Which of 12 crystals that contain arsenic has a maximum zone-centre phonon frequency without LO shift of 998.1 cm⁻¹, within 8.0 cm⁻¹? To answer this, the maximum zone-centre phonon frequency without LO shift is calculated for one candidate at a time with PBE in VASP.

The following table lists the mean nearest-neighbour distance of each candidate, known from earlier calculations.

| candidate | structure | mean nearest-neighbour distance (Å) |
|---|---|---|
| AlIn2As2P | Cm | 2.49 |
| B6As | R-3m | 1.79 |
| NaAsSeS | R3m | 2.71 |
| Al3SbAs2 | P3m1 | 2.52 |
| Al3In2Sb4As | R3m | 2.70 |
| In4SbAsP2 | R3m | 2.63 |
| Ga2SbAs | P3m1 | 2.55 |
| In3SbAsN | P3m1 | 2.47 |
| Al3InAs4 | P-4m2 | 2.51 |
| Al4SbAsP2 | P-42m | 2.46 |
| In5As2P3 | I-4m2 | 2.61 |
| In3SbAsP | Imm2 | 2.68 |

Among crystals that contain arsenic, a larger mean nearest-neighbour distance has mostly gone with a lower maximum zone-centre phonon frequency without LO shift in earlier results. The choice of candidate follows this. For the first candidate, In3SbAsN, the maximum zone-centre phonon frequency without LO shift comes out as 462.3 cm⁻¹. The value is below the target. Moving to a smaller mean nearest-neighbour distance, the search turns to B6As (1.79 Å), which gives 1001.5 cm⁻¹. In total two runs were needed to find the crystal that was looked for.